## Setting the lattice parameter a of TlPbI2Br (Pmmm) by adjusting the pressure

At which pressure does the lattice parameter a of TlPbI2Br (Pmmm) reach 4.35 Å, within 0.01 Å? Calculations with r2SCAN in VASP answer this. Calculations can only be carried out at the following settings: 0, 0.5, 1, 1.5 and 2 GPa.

The search begins with a run at 1.5 GPa, which gives 4.22 Å. It is known that pressure usually shortens the lattice parameters. Since the value so far is too low, this points the search toward 0.5 GPa, and that setting gives 4.35 Å. Since this value lies within the tolerance, no further run is needed.